Screening crystals of four elements by formation energy

Target: a formation energy of -2.8232 eV/atom, within 0.0800 eV/atom. Candidates: 12 crystals of four elements. Each is calculated in turn with r2SCAN in the unnamed plane-wave code.

For every candidate the mean atomic mass is known in advance:

| candidate | structure | mean atomic mass (u) |
|---|---|---|
| Al3CoRhRu | Amm2 | 57 |
| Li2TaNbSe6 | R3 | 76 |
| Ti2AlCuO6 | R3 | 28 |
| Sc3AlIn2N6 | P31m | 40 |
| In2CuBiSe2 | I-4m2 | 110 |
| AlIn5As3N3 | P3m1 | 72 |
| SrCdSn2P4 | I-4 | 70 |
| In2SiGeO7 | Imma | 40 |
| Y2ScInN4 | R3m | 49 |
| AlWSeS3 | Amm2 | 64 |
| ZnSnBiP | I2_12_12_1 | 106 |
| SiGeSnN4 | Pm | 39 |

The choice is guided by earlier results for crystals of four elements: where the mean atomic mass is higher, the formation energy is mostly higher as well.

In2SiGeO7 comes first. Its formation energy is -2.1243 eV/atom.

The result exceeds the target, so a crystal with a lower mean atomic mass follows. Ti2AlCuO6, with 28 u, gives -2.8187 eV/atom.

A match. Search finished after two runs.